Search over 10 crystals of space group F-43m for a maximum atomic spin moment of 3.4 μB within 0.2 μB. Method: PBE+U in VASP, one candidate per run.

From earlier calculations, the candidates have the following volumes per atom.

| candidate | volume per atom (Å³) |
|---|---|
| Co5HgO8 | 10.4 |
| Na4CrF7 | 17.3 |
| CrNi4GeO8 | 10.3 |
| Cr6BiSbO12 | 12.3 |
| Na4FeF7 | 17.4 |
| Eu4MgNi | 33.5 |
| Eu4MgPt | 34.7 |
| MnCoNi4O8 | 10.4 |
| Ni4GeSnO8 | 10.9 |
| Ni6BiPO12 | 10.7 |

Guide: for crystals of space group F-43m, earlier results show a larger maximum atomic spin moment mostly where the volume per atom is larger.

First: Ni4GeSnO8, giving 1.8 μB. Below the target, so a larger volume per atom is needed: Na4FeF7, at 17.4 Å³, gives 4.5 μB. The result is too high. Cr6BiSbO12, with the smaller volume per atom of 12.3 Å³, follows and gives 3.3 μB. So this crystal is the one sought.